The pressure is adjusted until the minimum direct gap of Cu2WSe2S2 (Fmm2) lies within 0.010 eV of 1.151 eV. Each run uses PBE+D3(BJ) as implemented in GPAW 26.7.0. The calculations are available only at the following settings: 0, 2, 4 and 6 GPa.

A first calculation is made at 0 GPa. It yields 1.352 eV. The first run was made at an extreme setting. Its result was too high. This left only the settings on one side as candidates. The next choice was 4 GPa, which gave 1.211 eV. The last two runs suggest, by a linear estimate, a setting of about 5.7 GPa. The closest available one is 6 GPa. It gives 1.158 eV. With this result, the target of 1.151 eV is met within the tolerance. The search is complete.